Goal: find the strain along [1-100] under uniaxial stress at which the transverse strain of Al6C3N2 (R-3m) equals −0.212 % to within 0.030 %. Method: MACE-MPA-0 calculations in MACE 0.3.16. For this question, the set of allowed settings is fixed: -1, -0.5, +0.5 and +1 %.

Run 1 is at −0.5 % and gives 0.135 %. At this point the result is too high. It is known that a crystal that is stretched in one direction usually shrinks across it. Applying this, the next setting is +1 %, and the run gives −0.264 %. The target lies between the results at −0.5 % and +1 %. So the next run is at +0.5 %, which lies between them. It gives −0.134 %. The search ends without a match. The target of −0.212 % lies between the results for the neighbouring settings +0.5 % and +1 %, but neither result is within the tolerance. The closer of the two is +1 %, with −0.264 %. A straight line between the two results reaches the target at about +0.80 %.